### Progress on adjusting biaxial strain in the (0001) plane to bring the volume per atom of MgZnSe2 (P3m1) to a target value

For MgZnSe2 (P3m1), the task is to tune the biaxial strain in the (0001) plane until the volume per atom is 24.40 Å³, within 0.04 Å³. Each setting is calculated with PBEsol+D3(BJ) in SIESTA. We can run the calculation at -1.6, -0.8, 0, +0.8 and +1.6 %, but not at settings between these values.

The search begins at -1.6 %, with a result of 23.69 Å³. Our current value was too low. Physics helps here: stretching a crystal usually gives it more volume. That fixes the side of the next setting, -0.8 %, and the run there gave 23.93 Å³.

A straight line through the last two runs reaches the target at about +0.77 %. The nearest setting available is +0.8 %, and it gives 24.38 Å³. This is within the tolerance. The search ends at +0.8 %, with 24.38 Å³, after three runs in total.

All runs mentioned above appear in the table below, in the same order in which they were made.

```json
[
  {"strain (%)": -1.6, "volume per atom (Å³)": 23.69},
  {"strain (%)": -0.8, "volume per atom (Å³)": 23.93},
  {"strain (%)": 0.8, "volume per atom (Å³)": 24.38}
]
```